### Screening films that contain bismuth for a wanted ionisation energy

Here there are 11 films that contain bismuth, and the goal is the one whose ionisation energy comes to 5.271 eV, within 0.200 eV. Each candidate is calculated separately with r2SCAN, using VASP. Here is the mean nearest-neighbour distance for each candidate, taken from earlier calculations:

| candidate | crystal structure | film | mean nearest-neighbour distance (Å) |
|---|---|---|---|
| Ca2AuBi(110) | Heusler | 5.3 Å | 3.0575 |
| Al3GaBiAs3(11-20) | R3m | 8.3 Å | 2.4748 |
| KMgBi(100) | P4/nmm | 12.2 Å | 3.1415 |
| BiPO4(001) | Cmcm | 10.8 Å | 1.6656 |
| Na3BiO4(010) | P2/c | 13.4 Å | 2.1827 |
| NaBiF6(001) | Fm-3m | 4.3 Å | 2.0360 |
| Ge2BiSbTe5(010) | Cm | 9.1 Å | 2.7844 |
| CuBiSeO(100) | P4/nmm | 9.7 Å | 2.2971 |
| KBiS2(11-20) | R-3m | 6.2 Å | 2.8614 |
| CdBiS2Br(100) | C2/m | 19.9 Å | 2.6181 |
| BiSI(010) | Pnma | 6.2 Å | 2.7036 |

Among earlier results for films that contain bismuth, those with a larger mean nearest-neighbour distance mostly have a lower ionisation energy, so that is what guides the choice here.

Our first pick is KBiS2(11-20). It comes out at 4.329 eV. We're below the target, so we pick CdBiS2Br(100), whose mean nearest-neighbour distance of 2.6181 Å is smaller. That gives 5.241 eV. This is the one we wanted, and the search ends after two runs.